The task is to find the share of S replaced by Te at which Pb2SeS (Cm) has a lattice parameter b of 4.29 Å, within 0.01 Å. The runs use PBE in GPAW 26.7.0. Only the following settings are available: 0, 33.3, 66.7 and 100 %.

Run one is made at 100 % and gives 4.43 Å.

At the outermost setting the value was already too high. The remaining settings therefore all lie on one side, and 33.3 % comes next, giving 4.29 Å.

That result is close enough to the target of 4.29 Å, and the search stops after two runs.